Sought: the strain along [100] under uniaxial stress at which GeSnO4 (Pmn2_1) has a density of 6.604 g/cm³, within 0.004 g/cm³. Calculations with PET-OMAD-S in UPET. Only the settings -2, -1, 0, +1 and +2 % are available for runs.

At 0 %: 6.559 g/cm³.

-2 % comes next, because the value is too low and stretching a crystal usually lowers its density. It yields 6.602 g/cm³.

The search is complete after two runs, as this result lies within tolerance.